A minimum direct gap of 7.195 eV, within 0.100 eV, is sought among 13 crystals of space group R-3, calculating the candidates one by one with GLLB-SC in GPAW 26.7.0. The calculations start from structures relaxed earlier with PBEsol. For all candidates, the mean atomic mass is known in advance:

```json
[
  {"candidate": "Ca3WO6", "mean atomic mass (u)": 40.01},
  {"candidate": "KSbO3", "mean atomic mass (u)": 41.77},
  {"candidate": "Li8HfO6", "mean atomic mass (u)": 22.00},
  {"candidate": "SiSn3O8", "mean atomic mass (u)": 42.68},
  {"candidate": "CaPdF6", "mean atomic mass (u)": 32.56},
  {"candidate": "MgTiBi2O6", "mean atomic mass (u)": 58.61},
  {"candidate": "MgSnB2O6", "mean atomic mass (u)": 26.06},
  {"candidate": "LiNbO3", "mean atomic mass (u)": 29.57},
  {"candidate": "Li8SnO6", "mean atomic mass (u)": 18.01},
  {"candidate": "TiZnO3", "mean atomic mass (u)": 32.25},
  {"candidate": "NaNbO3", "mean atomic mass (u)": 32.78},
  {"candidate": "KNbO3", "mean atomic mass (u)": 36.00},
  {"candidate": "Li8PtO6", "mean atomic mass (u)": 23.11}
]
```

The choice is guided by earlier results for crystals of space group R-3, in which the minimum direct gap is mostly smaller where the mean atomic mass is higher.

The first candidate is MgTiBi2O6, with a minimum direct gap of 4.412 eV. The result is too low, which points to a lower mean atomic mass. The next candidate is therefore Ca3WO6, with a mean atomic mass of 40.01 u, and it gives 5.737 eV. A straight line through the last two results puts the target at a mean atomic mass of about 19.54 u. Of the crystals left, Li8SnO6 comes nearest, at 18.01 u, and gives 7.170 eV. The result meets the target of 7.195 eV within the tolerance, so this is the crystal sought.